We searched for the strain along [010] under uniaxial stress that gave Si3Ge2SnC2 (Pmm2) a mean nearest-neighbour distance of 2.0866 Å, within 0.0005 Å. The calculations used PBE in CP2K. We could run the calculations at -1.5, -0.75, 0, +0.75 and +1.5 % and at no other settings.

We started at 0 %. The result was 2.0839 Å. Stretching a crystal usually moves its atoms apart. The value so far was too low, so this fixed the side to search. We ran +1.5 % and obtained 2.0890 Å. Fitting a straight line to the last two points gave about +0.79 %. At +0.75 %, the nearest available setting, the value was 2.0866 Å. This was within the tolerance. The search stopped.

The table shows each run in turn, from the first to the last.

\begin{tabular}{lr}
\hline
strain (\%) & mean nearest-neighbour distance (Å) \\
\hline
0 & 2.0839 \\
1.5 & 2.0890 \\
0.75 & 2.0866 \\
\hline
\end{tabular}